Searching over the biaxial strain in the (001) plane for a wanted mean nearest-neighbour distance of Si5Sn (I-4m2)

For Si5Sn (I-4m2), we want to find the biaxial strain in the (001) plane at which the mean nearest-neighbour distance comes to 2.3721 Å, within 0.0030 Å. We answer this with calculations using LDA in VASP 6.6.1. It helps to know from the start that runs are possible only at -3, -1.5, 0, +1.5 and +3 % and at no setting in between.

To start, we run the calculation at +1.5 %. It gives 2.4100 Å. At this point the result is too high. Here a basic fact helps us: stretching a crystal usually moves its atoms apart. Following it, we choose 0 % for the next run and obtain 2.3948 Å.

We moved in the right direction, but not far enough. So we go on to -1.5 % and get 2.3798 Å. The last step went the right way but not far enough, so the next run is at -3 %, further on. It gives 2.3650 Å. Here no available setting gives the target. The neighbouring settings -3 % and -1.5 % give results on either side of 2.3721 Å, yet both fall outside the tolerance. The nearest result comes from -3 %, which gives 2.3650 Å. If we draw a straight line between the two results, it meets the target at about -2.3 %.